# Selecting from crystals of space group I-4 by band gap

Which of 13 crystals of space group I-4 has a band gap of 3.902 eV, within 0.200 eV? We calculate the band gap one candidate at a time with AM05 in SIESTA.

Earlier calculations give the mean nearest-neighbour distance of each candidate, listed below.

\begin{tabular}{lr}
\hline
candidate & mean nearest-neighbour distance (Å) \\
\hline
LiAl2AgTe4 & 2.6725 \\
LaYNb2O8 & 1.9660 \\
ZrHfTiSiSe8 & 2.4569 \\
GaCuBTe4 & 2.3893 \\
ZrHfTiSiS8 & 2.3038 \\
NaAl2AgTe4 & 2.7053 \\
AlGaAu2S4 & 2.3396 \\
Sc2AlGaN4 & 1.9677 \\
In2CuAgSe4 & 2.5125 \\
BAsO4 & 1.5210 \\
Cu2ZnSnS4 & 2.3188 \\
In2CdTe4 & 2.8232 \\
LaScNb2O8 & 1.9585 \\
\hline
\end{tabular}

We are guided by a trend from earlier results for crystals of space group I-4: a larger mean nearest-neighbour distance mostly comes with a smaller band gap.

Starting with ZrHfTiSiSe8, we obtain a band gap of 0.196 eV. Since the value falls short, we try BAsO4, whose mean nearest-neighbour distance is smaller at 1.5210 Å. It gives 4.294 eV. The result is above the target. Next is LaYNb2O8, with a larger mean nearest-neighbour distance of 1.9660 Å, giving 3.829 eV. The search ends here, since this crystal is the one that matches 3.902 eV.